The question is this. At what strain along [11-20] under uniaxial stress does the band gap of ZnS (R3m) reach 2.10 eV, within 0.01 eV? We answer it with PBEsol calculations in VASP 6.6.1. Only a fixed set of settings is allowed: 0, +1.2, +2.4 and +3.6 %.

To begin, we take 0 %. This yields 2.14 eV.
Starting at an extreme setting gave a value that was too high. Only one direction is now open. The next run uses +2.4 % and returns 2.05 eV.
A straight line through the last two runs reaches the target at about +1.1 %. The nearest setting available is +1.2 %. It gives 2.10 eV.
The result falls within the tolerance. No further runs are needed.

All of these runs are collected in the following table. They appear in the order they were carried out.

```
strain (%)  band gap (eV)
0                    2.14
2.4                  2.05
1.2                  2.10
```